Choosing from crystals of three elements on the basis of mean nearest-neighbour distance

The 11 crystals of three elements considered here are calculated one at a time with MACE-MPA-0 in MACE, until one gives a mean nearest-neighbour distance of 2.003 Å within 0.030 Å. The known mean atomic masses of the candidates are as follows.

```
candidate  structure  mean atomic mass (u)
Nb3CN2         P-3m1                    53
ZrSn3O8         Immm                    48
TiV3Cr8        P-4m2                    51
ScSbO4         P-4m2                    38
Mn2FeSn         Ama2                    71
La3MgO         Pm-3m                    91
Ni2PtSi6      I4/mmm                    53
NiCu4Ag           Cm                    70
Mg3WO6        P2_1/c                    35
Ba2SO           P3m1                    81
Na5In3O4        C2/m                    44
```

For crystals of three elements, earlier calculations indicate that the mean nearest-neighbour distance is mostly larger where the mean atomic mass is higher. The selection of candidates follows this trend. Starting with TiV3Cr8, one obtains 2.512 Å. With the result above the target, ScSbO4 follows, having a mean atomic mass of 38 u, which is lower. Its result is 2.065 Å. The straight line through the two most recent results meets the target at a mean atomic mass of about 36 u. Nearest of the rest is Mg3WO6, at 35 u, with a result of 1.983 Å. That result is within the tolerance, and this crystal is therefore the one sought.